Task: among 11 crystals that contain zirconium, find one with a formation energy of -0.47 eV/atom, within 0.06 eV/atom. Each candidate is calculated in turn with PET-OMat-S in UPET. We already have the mean nearest-neighbour distance of each candidate from earlier calculations. They are listed below.

\begin{tabular}{lr}
\hline
candidate & mean nearest-neighbour distance (Å) \\
\hline
Zr2GaFe3 (P6\_3/mmc) & 2.60 \\
Zr3HfN4 (Cmmm) & 2.27 \\
ZrSiGe2 (Amm2) & 2.53 \\
ZrFe2Si2 (I4/mmm) & 2.38 \\
ZrHfN2 (P4/nmm) & 2.25 \\
ZrTi2NbSi6Ge2 (C2) & 2.59 \\
Zr4ZnPt (C2/m) & 2.91 \\
ZrVMoN3 (Imm2) & 1.97 \\
ZrZn3 (Cu3Au type) & 2.88 \\
Zr2Ni (I4/mcm) & 2.72 \\
ZrHf2C2N (P2/m) & 2.30 \\
\hline
\end{tabular}

The rule for crystals that contain zirconium is simple. A larger mean nearest-neighbour distance mostly comes with a higher formation energy. So mean nearest-neighbour distance guides the search. ZrHfN2 is calculated first. Its formation energy is -1.81 eV/atom. That is too low. So a crystal with a larger mean nearest-neighbour distance is next: Zr4ZnPt, with 2.91 Å. It gives -0.45 eV/atom. This crystal fits. The search stops here.